# A hunt through crystals that contain selenium for a given minimum direct gap

There are 13 crystals that contain selenium to choose from. We want one with a minimum direct gap of 0.512 eV, give or take 0.080 eV. Each candidate is calculated in turn with HSEsol in VASP 6.6.1. Before these calculations, the structures had been relaxed with r2SCAN.

Here are the candidates with their mean atomic mass, which is already known.

```
candidate,mean atomic mass (u)
Cd2SeS (P4/mmm),84
ZrPtSn2Se8 (C2/m),96
Mg3Cd2Se2S3 (R3m),55
Sc2GeTe2Se2 (I-4m2),82
Ca3SeO2 (P-3m1),39
GeSnTeSe (R3m),99
Pb2TeSe (P4/mmm),155
AlHgAsSe (R3m),95
MgZn2SeS2 (P3m1),50
Ag2Se (Cmcm),98
Cd5TeSe2S2 (I-4m2),91
Ba3SeO2 (P-3m1),87
FeSe2 (Pnnm),71
```

Earlier results give a useful hint, at least for crystals that contain selenium. The mean atomic masses and minimum direct gaps mostly move in opposite directions. So a candidate with a higher mean atomic mass likely has a smaller minimum direct gap.

The first candidate is Cd5TeSe2S2. Its minimum direct gap comes out at 1.239 eV.

The result is above the target. We turn to a crystal with a higher mean atomic mass: GeSnTeSe, at 99 u. Its result is 0.672 eV.

That is too high. So the next crystal should have a higher mean atomic mass. We pick Pb2TeSe, with 155 u. It gives 0.530 eV.

The result is within the tolerance of the target value. This crystal is the answer.